This section looks for a mean nearest-neighbour distance of 2.7547 Å, within 0.0400 Å, among 11 crystals that contain gallium. We compute the mean nearest-neighbour distance of each candidate separately, with PBEsol in VASP.

Each candidate is listed below with its known mean atomic mass.

```
candidate       structure  mean atomic mass (u)
GaB2Sb3                Cc                 76.10
LaGa3          Cu3Au type                 87.02
AlGaIn2As2N2           Pc                 63.03
ZnGaCuSe3              Cm                 72.59
LaGaHg              P-6m2                136.41
AlGa3Sb4N8           P3m1                 52.20
AlGaB3N5              R3m                 19.92
MnCr3AlGa            P4mm                 51.27
GaInSbP              C2/m                 84.32
Ga2InCuO4           P-6m2                 47.73
Al3Ga2InAs2P4          Cm                 50.75
```

The choice follows a trend seen in earlier results for crystals that contain gallium. Those with a higher mean atomic mass mostly have a larger mean nearest-neighbour distance.

First comes GaB2Sb3. Its result is 2.3285 Å. The value falls short of the target. A higher mean atomic mass is called for. LaGa3 has 87.02 u and gives 3.1077 Å. The last two results suggest, on a straight line, a mean atomic mass of about 82.07 u. So GaInSbP comes next, with 84.32 u. It gives 2.7694 Å. This crystal meets the target of 2.7547 Å. No more candidates need testing.